# Screening crystals of four elements for density

Which of 14 crystals of four elements has a density of 8.495 g/cm³, within 0.200 g/cm³? The density is calculated with revTPSS in VASP 6.6.1, one candidate at a time. Below, each candidate is listed with its known mean atomic mass.

```
candidate             mean atomic mass (u)
Al4CoNiRu2 (R-3m)                       53
KScSn2O6 (Amm2)                         42
Ga2CuPS2 (I-4m2)                        50
Nb3Co3Ru5Mo (Pmm2)                      88
ZrWMoO8 (Cm)                            45
Ca2TaAlO6 (P4/mmm)                      38
Zn3TeSeS (Imm2)                         72
Cs2YAgF6 (Fm-3m)                        58
Li2Mg4GaAg (P4/mmm)                     36
Li2NbVO6 (Fm-3m)                        25
PtGeTeS (R3m)                          107
AlGaNi12Si2 (I4/mmm)                    54
SrAl2PbO6 (P4/mmm)                      44
TiTaNbN3 (P-6m2)                        61
```

For crystals of four elements, earlier results link the mean atomic mass to the density: where the mean atomic mass is higher, the density is mostly higher. The choice of candidates follows this. The search starts with Ca2TaAlO6, which gives 5.443 g/cm³. Since the value is below the target, TiTaNbN3 is chosen for its higher mean atomic mass of 61 u. Its result is 9.720 g/cm³. By a straight line through the two latest results, the target lies near a mean atomic mass of 54 u. The nearest remaining candidate is AlGaNi12Si2, with 54 u, which gives 8.399 g/cm³. This is the crystal that was looked for, and the search ends.